For PtSeS (sheet) I wanted the share of S replaced by As at which the density of states near the Fermi level reaches 0.46 states/eV per atom, within 0.02 states/eV per atom. I searched for it with PBEsol calculations in GPAW. The settings are limited to 0, 8.33, 12.5 and 25 %, so any run has to use one of them.

My first run was at 12.5 %. It gave 0.34 states/eV per atom. The result lies below the target, but one run says nothing about the direction, so I added a run at 25 %. That gave 0.45 states/eV per atom. Since this lies within the tolerance, no further runs were needed. The search took two runs in total.